This section searches 14 crystals that contain aluminium for one with a bulk modulus of 78.01 GPa. A deviation of 6.00 GPa is allowed. Each candidate is calculated separately with PET-OMAD-S in UPET.

The table below lists the volume per atom of each candidate. These values come from earlier calculations.

| candidate | structure | volume per atom (Å³) |
|---|---|---|
| AlGaIn4As6 | Cm | 26.3 |
| AlCuW | Imma | 13.2 |
| TiTa2Al8W | Imm2 | 15.5 |
| YAl2InAs4 | P4/mmm | 21.1 |
| Ca2AlSb | Amm2 | 27.7 |
| LiAlPI | R3m | 25.3 |
| ScAlP2 | R-3m | 17.1 |
| Al8Bi2SbAs5 | I-42m | 25.6 |
| Al2GaSb2As | P3m1 | 26.8 |
| Zr3AlN | Cmcm | 17.1 |
| AlAuTe2 | R-3m | 23.5 |
| Al6As2PN3 | Cm | 15.3 |
| NbAlWC | P6_3mc | 13.7 |
| ZnAlRe2Mo2 | Cm | 14.5 |

The choice of candidate follows earlier results. For crystals that contain aluminium, the bulk modulus mostly falls as the volume per atom rises. The search begins with AlCuW. Its bulk modulus is 198.61 GPa. This result is too high. So the next candidate should have a larger volume per atom. I chose AlAuTe2, with a volume per atom of 23.5 Å³. It gives 80.48 GPa. This crystal meets the target. No further candidates need to be checked.